**Finding the biaxial strain in the (001) plane at which La4N3F3 (P2/m) reaches a target minimum direct gap**

The question: at which biaxial strain in the (001) plane does the minimum direct gap of La4N3F3 (P2/m) reach 1.095 eV, within 0.009 eV? We answer it with PBE calculations in the unnamed code. The setting is limited to a fixed set. It can take -4.5, -3, -1.5 and 0 %, and nothing in between.

The first run is at 0 %. It gives 1.211 eV.

The first run used the setting at one end of the range, and its value came out too high. Only settings on one side remain, so -3 % is next. It gives 1.091 eV.

Close enough. The search stops after two runs.